# Screening of crystals of space group R3 for a target mean nearest-neighbour distance

A mean nearest-neighbour distance of 2.44 Å, within 0.01 Å, is sought among 10 crystals of space group R3. For this purpose, the candidates are calculated individually with SIESTA at the PBE level.

The following table gives the known mean atomic mass of each candidate.

```
candidate   mean atomic mass (u)
GaIn3O6                       51
NiIr3Si4                      93
Sc2AlBiO6                     42
LaScAlBiO6                    52
Mg2TiSnO6                     31
Zn2GePbO6                     51
ScGa3O6                       35
Zr3Hf3C2N2                    86
Ta5NbN6                       90
Co3WSi3Ge                     65
```

Among crystals of space group R3, earlier results indicate that the mean nearest-neighbour distance is mostly larger where the mean atomic mass is higher. This trend was used in selecting candidates.

Starting with Ta5NbN6, a value of 1.98 Å is obtained.

With the result below the target, NiIr3Si4 is selected next for its higher mean atomic mass of 93 u. This yields 2.44 Å.

As this value lies within the tolerance of the target, the search among the crystals was concluded with this candidate.